The density of Cd2Hg2Te2SeS (Pmm2) depends on the biaxial strain in the (010) plane. We look for the biaxial strain in the (010) plane at which it equals 6.71 g/cm³, within 0.01 g/cm³. All runs use PET-MAD-S 1.6 in UPET. The allowed settings are -2.25, -1.5, -0.75 and 0 %, and no others.

The first run is at -0.75 %. It gives 6.63 g/cm³. Physics helps here: stretching a crystal usually lowers its density. The current value is too low. So we move to -1.5 %. Its result is 6.69 g/cm³. The direction is correct. The step was too small, so we try -2.25 %. This gives 6.74 g/cm³. We cannot hit 6.71 g/cm³ with any available setting. The two neighbours -2.25 % and -1.5 % bracket it, but both fall outside the tolerance. The closer one is -1.5 %, which gives 6.69 g/cm³. By linear interpolation, the target corresponds to about -1.80 %.

The table that follows repeats each run described above. The runs are given in the order in which they were made.

\begin{tabular}{lr}
\hline
strain (\%) & density (g/cm³) \\
\hline
-0.75 & 6.63 \\
-1.5 & 6.69 \\
-2.25 & 6.74 \\
\hline
\end{tabular}